## Screening crystals of space group I-4 that contain phosphorus for a target minimum optical phonon frequency

Among 10 crystals of space group I-4 that contain phosphorus, one with a minimum optical phonon frequency of 139 cm⁻¹ within 2 cm⁻¹ is sought. PBE calculations in VASP, one candidate at a time.

Earlier calculations give the volume per atom of each candidate:

```
candidate,volume per atom (Å³)
BPO4,11.023
GaPO4,15.604
Al4GaP5,20.863
BeCdSi2P4,19.158
InPS4,26.065
AlGa4P5,20.851
LiCdPO4,13.769
LiZnPS4,21.922
AlPO4,16.127
GaPSe4,27.900
```

Previous results for crystals of space group I-4 that contain phosphorus mostly pair a larger volume per atom with a lower minimum optical phonon frequency, and candidates are chosen accordingly.

InPS4 first. Its minimum optical phonon frequency comes out as 76 cm⁻¹.

Since the result falls short, the next pick has a smaller volume per atom: BeCdSi2P4 at 19.158 Å³, yielding 103 cm⁻¹.

Below the target, so a smaller volume per atom is tried next. GaPO4, at 15.604 Å³, gives 129 cm⁻¹.

By a straight line through the last two results, the target lies near a volume per atom of 14.237 Å³. LiCdPO4, at 13.769 Å³, comes nearest and gives 132 cm⁻¹.

Since the target is undershot, the next candidate is BPO4, whose volume per atom is smaller at 11.023 Å³, and it returns 217 cm⁻¹.

After five runs, the search stops without a result. Its rule and the values found so far call for a volume per atom between 11.023 Å³ and 13.769 Å³, and no candidate left to try lies in that range. The closest value, 132 cm⁻¹, belongs to LiCdPO4.